The aim is to find, among 13 films that contain tellurium, one with an electron affinity of 4.07 eV, to within 0.06 eV. The electron affinity is calculated with PBE in SIESTA, one candidate at a time. The geometries used were relaxed with PBEsol in advance. For each candidate, the band gap from earlier calculations is as follows.

```
candidate             crystal structure                     film  band gap (eV)
Sc2Tl5Bi3Te10(11-20)                  –  11 Å, Sc at the surface            0.5
Zr3Sn3Te2S10(110)                     –   8 Å, Te at the surface            0.3
IrSbTe(100)                      Pca2_1                   12.8 Å            0.2
Zn5TeSe2S2(11-20)                   R3m                    7.9 Å            2.4
Cd5TeSeS3(11-20)                    R3m                    4.2 Å            2.3
Pb5Te4Se(11-20)                    R-3m                    9.0 Å            0.9
Pb3Te2Se(001)                      Immm                   20.1 Å            0.2
Zn2TeS(11-20)                       R3m                    4.0 Å            3.1
HfGeTe4(110)                     Cmc2_1                   11.5 Å            0.6
HgPb3Te3Se(010)                    Amm2                   18.2 Å            0.6
KMo3Te3(0001)                    P6_3/m                    9.1 Å            0.2
Zn5TeSe3S(010)                     Imm2                    6.0 Å            1.8
MgCd3Te2S2(11-20)                   R3m                    6.5 Å            1.9
```

Earlier results suggest that, within films that contain tellurium, the electron affinity is mostly smaller where the band gap is larger. This informs the next choice. The first candidate is Zn5TeSe2S2(11-20), with an electron affinity of 3.10 eV. The last result is too low, so a crystal with a smaller band gap comes next: Pb5Te4Se(11-20), at 0.9 eV. It gives 3.69 eV. The result falls short, so a smaller band gap is tried: Zr3Sn3Te2S10(110), at 0.3 eV, gives 5.12 eV. As the value is above the target, HfGeTe4(110) is chosen next for its larger band gap of 0.6 eV. It yields 4.10 eV. Close enough to 4.07 eV, so this crystal is the one looked for.